I am searching for the pressure that brings the change in volume per atom of C (diamond) to -1.72 %, within 0.07 %. Each run is an optB86b-vdW calculation in VASP. I can only run the calculations at 2, 4, 6 and 8 GPa.

Starting at 6 GPa, I get -1.33 %. Above target. One run is not enough to choose a direction, so next is 2 GPa, giving -0.45 %. A straight line through the last two runs reaches the target at about 7.8 GPa. The nearest setting available is 8 GPa, which gives -1.76 %. That matches -1.72 % within tolerance. Done.

Below is each run I described above, listed in the order of running.

```
pressure (GPa)	change in volume (%)
6	-1.33
2	-0.45
8	-1.76
```